Using PBEsol in VASP 6.6.1, the minimum direct gap of MgZnTe2 (R3m) is calculated at several values of the pressure until it comes to 1.41 eV, within 0.01 eV. The available settings are 0, 0.5, 1 and 1.5 GPa. Runs at other values are not possible.

Run 1 is at 0 GPa. It gives 1.30 eV.

First run: extreme setting, value too low. Only the settings on one side remain, so 1 GPa comes next. Result: 1.37 eV.

A linear estimate through the two latest runs points to about 1.57 GPa. Taking the nearest setting, 1.5 GPa, we obtain 1.41 eV.

This is within the tolerance, so the search stops here.